Finding the biaxial strain in the (0001) plane that gives ZrHfS4 (P-3m1) the wanted band gap

This memo describes a search for the biaxial strain in the (0001) plane at which ZrHfS4 (P-3m1) has a band gap of 0.38 eV, within 0.01 eV. Each run is a calculation with LDA in SIESTA. Calculations can be run only at the following settings: -1.6, -0.8, 0, +0.8 and +1.6 %.

We start at 0 %, which gives 0.43 eV. The result is too high. To see which way to move, a second run is made at +1.6 %, giving 0.52 eV.

A linear estimate from the last two runs puts the target at about -0.89 %. We run the nearest available setting, -0.8 %, and get 0.38 eV. This meets the tolerance, and no further runs are needed.

A complete record of the runs, kept in the order in which they were made, is given below.

```
strain (%)  band gap (eV)
0                    0.43
1.6                  0.52
-0.8                 0.38
```